My goal was a band gap of 0.52 eV for Si3C5 (single layer), within 0.02 eV, by adjusting the biaxial strain in its plane. I did the calculations in Quantum ESPRESSO at the PBEsol level. Any run I do has to be at one of -1.6, -0.8, 0, +0.8 and +1.6 %, as no other settings are possible.

At +0.8 %, the first result was 0.62 eV. The value was above the target. Since a single run doesn't show the direction, I made a second one at -0.8 %, which gave 0.40 eV. From a linear estimate based on the last two results, the target should lie near +0.07 %. I ran the closest available setting, 0 %, and got 0.51 eV. That falls within the tolerance, so I did not need further runs. It took three runs in all.